The search described below seeks the share of Nb replaced by In at which Nb (bcc) has a lattice parameter a of 3.3782 Å, within 0.0200 Å, with every run done with PET-OMAD-S in UPET 0.3.1. Runs are available at 0, 25, 50, 75 and 100 % and at no other settings, which means the setting in question can only be one of these.

Starting at 75 %, the calculation gives 3.5112 Å. This is too high, and since one run alone does not show which way to go, a second run is made at 25 %, giving 3.3209 Å. From a straight line through the last two runs, the target should be reached at about 40 %. The next run is therefore made at 50 %, the nearest setting available, and gives 3.3702 Å. This satisfies the tolerance, and the search is complete.